At which strain along [100] under uniaxial stress does Ba2ZrTaO6 (P4/mmm) attain a density of 7.297 g/cm³, within 0.007 g/cm³? The question was addressed by a series of MACE-MPA-0 calculations in MACE. Only the settings -2, -1, 0, +1 and +2 % can be used for the runs.

The first run, at 0 %, gave 7.226 g/cm³. Because stretching a crystal usually lowers its density, a result that is too low indicates on which side the next setting lies. −2 % was therefore run, giving 7.300 g/cm³. This lies within the tolerance, and the search was completed.